Which of the crystals of three elements has the wanted effective electron mass

The goal is to find which of 10 crystals of three elements has an effective electron mass of 0.750 mₑ, within 0.030 mₑ. The effective electron mass is calculated with PBEsol in GPAW 26.7.0 with local orbitals, one candidate at a time. The atomic positions and cells were relaxed with PBE beforehand.

We begin with known values. The following table gives the band gap of each candidate from earlier calculations.

| candidate | structure | band gap (eV) |
|---|---|---|
| Ga5SbP4 | Imm2 | 0.466 |
| Li3PO4 | Pmn2_1 | 5.757 |
| WPb2O5 | C2/m | 3.033 |
| ZrSi2C3 | P6_3mc | 0.562 |
| NbPO5 | P4/nmm | 2.954 |
| HfAg4S4 | I-42m | 0.968 |
| InTlTe2 | I4/mcm | 0.494 |
| AlIn3O6 | R3 | 1.419 |
| Ga2CdS4 | I-4 | 1.997 |
| Ga2CdSe4 | I-4 | 1.268 |

The choice of candidate follows earlier results. For crystals of three elements, the band gap and the effective electron mass mostly rise together.

The search begins with NbPO5. Its effective electron mass is 1.512 mₑ.

This is too high. The next choice is Ga5SbP4, which has a smaller band gap of 0.466 eV. Its result is 0.067 mₑ.

The last two results define a straight line. On this line, the target lies at a band gap of about 1.642 eV. The next candidate is AlIn3O6, with 1.419 eV. It gives 0.182 mₑ.

This result is too low. So the next candidate should have a larger band gap. I chose Ga2CdS4, with a band gap of 1.997 eV. It gives 0.205 mₑ.

After four runs, no matching crystal was found. The search rule and the earlier results set the expected band gap between 1.997 eV and 2.954 eV. However, no untried candidate has a band gap in this interval. The nearest result belongs to Ga2CdS4, with a value of 0.205 mₑ.